## Finding the biaxial strain in the (0001) plane that gives WMoS4 (P-3m1) a chosen band gap

At which biaxial strain in the (0001) plane does the band gap of WMoS4 (P-3m1) come to 0.76 eV, within 0.01 eV? We determine this with PBEsol in FLEUR. The calculations start from crystal structures relaxed with PBE+D3(BJ). The available settings are -3, -2, -1 and 0 %, and no others.

The first run, at 0 %, gives 0.73 eV. A first result below the target at the outermost setting leaves only one direction open. The search therefore turns to −1 % and finds 0.76 eV. This is close enough to the target of 0.76 eV, which ends the search after two runs.